### Finding the biaxial strain in the (100) plane at which SiO2 (P4_12_12) attains a chosen density

The aim here is to find at which biaxial strain in the (100) plane the density of SiO2 (P4_12_12) comes to 2.18 g/cm³, within 0.01 g/cm³. I answer this with PBEsol calculations in VASP. Calculations can be carried out only at the following settings: -1, 0, +1 and +2 %.

The initial calculation at 0 % resulted in 2.23 g/cm³.

It is known that stretching a crystal usually lowers its density. As my value so far was too high, I moved to +1 %, where the calculation gave 2.18 g/cm³.

The result agrees with the target within the tolerance, and the search was complete after two runs.